### Screening crystals with the wurtzite structure for a target minimum direct gap

The search looked for a minimum direct gap of 2.697 eV, within 0.100 eV, among 14 crystals with the wurtzite structure. Each candidate was calculated in turn in Elk 10.4.9 at the LDA level. The geometries used here came from an earlier relaxation with PBE. The following table gives the known mean atomic mass of each candidate.

```
candidate  mean atomic mass (u)
ZnS                       48.72
GaN                       41.87
CuI                       95.22
AgCl                      71.66
BP                        20.89
AgI                      117.39
AlP                       28.98
SiC                       20.05
ZnO                       40.69
CdSe                      95.69
SiGe                      50.36
AlAs                      50.95
SnC                       65.36
CuCl                      49.50
```

For crystals with the wurtzite structure, earlier results indicated that the minimum direct gap was mostly smaller where the mean atomic mass was higher. This rule guided the search. The calculation for SnC, the starting candidate, gave 0.810 eV. To raise the value, BP was calculated next, its mean atomic mass being 20.89 u and thus lower. The result was 2.716 eV. As this crystal met the target of 2.697 eV, it was taken as the result of the search.